**Pressure needed for a given lattice parameter a in TaVN2 (P-6)**

Runs with PBE in Quantum ESPRESSO are used to find the pressure at which TaVN2 (P-6) reaches a lattice parameter a of 5.063 Å. A deviation of up to 0.002 Å is accepted. We can run at 0, 1.5, 3, 4.5 and 6 GPa. No other settings are possible.

First run: at 0 GPa, the value is 5.079 Å. The value so far is too high. We know that pressure usually shortens the lattice parameters. This points to 3 GPa as the next setting. It gives 5.062 Å. This falls within the tolerance of the target value, 5.063 Å. The search ends after two runs. Exactly 5.063 Å would fall at about 2.82 GPa, interpolated between the runs.